The task was to find, among 14 films that contain tin, one whose work function was 4.587 eV within 0.080 eV. Candidates were calculated one at a time with PBEsol in Quantum ESPRESSO. The mean nearest-neighbour distance of each candidate was known from earlier calculations:

```
candidate,crystal structure,film,mean nearest-neighbour distance (Å)
Mn3Sn(0001),P6_3/mmc,6.4 Å,2.532
Cu2AgAuSn2(100),I4mm,6.2 Å,2.634
Nb2CoCuSn2(11-20),P3m1,8.7 Å,2.524
ZnSnSb2(110),I-42d,6.7 Å,2.672
HfSn(001),P2_13,11.2 Å,2.921
Sn5Se4S(11-20),R-3m,6.3 Å,2.730
Ni3Sn(0001),P6_3/mmc,4.2 Å,2.470
Na2HgSn(110),F-43m,5.1 Å,2.968
Cu2Ag2SnSb(001),–,"13 Å, Sb at the surface",2.689
SnPb(11-20),R-3m,8.5 Å,3.220
ZrPdSn(110),half-Heusler,8.9 Å,2.660
RbSn3(0001),–,"8 Å, Rb at the surface",3.125
CdNiSn2(10-10),P-3m1,3.7 Å,2.587
Ni3Sn4(110),C2/m,7.6 Å,2.519
```

In earlier results for films that contain tin, the work function was mostly smaller when the mean nearest-neighbour distance was larger. The candidates were chosen with this in mind.

The first candidate was CdNiSn2(10-10), with a work function of 4.365 eV. Since the result was too low, we chose Ni3Sn4(110), with a smaller mean nearest-neighbour distance of 2.519 Å. It gave 4.537 eV. It met the target of 4.587 eV, so no further crystals were examined.